Among 11 films that contain calcium, which one has a density of states near the Fermi level of 0.678 states/eV per atom to within 0.060 states/eV per atom? I find out by calculating candidates one by one with PBEsol, in VASP 6.6.1.

Earlier calculations give the following values of mean nearest-neighbour distance for the candidates.

| candidate | crystal structure | film | mean nearest-neighbour distance (Å) |
|---|---|---|---|
| SrCaLa2(11-20) | – | 8 Å, Ca at the surface | 3.505 |
| CaAg(100) | Cmcm | 8.1 Å | 2.917 |
| CaAlPd2(110) | – | 9 Å, Ca at the surface | 2.603 |
| CaSi(100) | Cmcm | 13.5 Å | 2.725 |
| CaCo2As2(101) | I4/mmm | 11.0 Å | 2.382 |
| CaNi2P2(100) | I4/mmm | 5.8 Å | 2.337 |
| CaIn(100) | I4/mmm | 3.6 Å | 3.054 |
| Ca6Mg4N5(11-20) | – | 9 Å, Mg at the surface | 2.145 |
| Ca2Y(001) | – | 8 Å, Ca at the surface | 3.515 |
| Ca2GaAg(010) | Amm2 | 4.1 Å | 2.797 |
| CaMnZn2(100) | P4/nmm | 6.1 Å | 2.612 |

Earlier results for films that contain calcium show that those with a larger mean nearest-neighbour distance mostly have a higher density of states near the Fermi level, and I use this to guide the choice.

I start with Ca2Y(001) and obtain 2.053 states/eV per atom. To bring the value down I take CaCo2As2(101), whose mean nearest-neighbour distance of 2.382 Å is smaller. It yields 0.707 states/eV per atom. This crystal meets the target of 0.678 states/eV per atom, so the search ends here.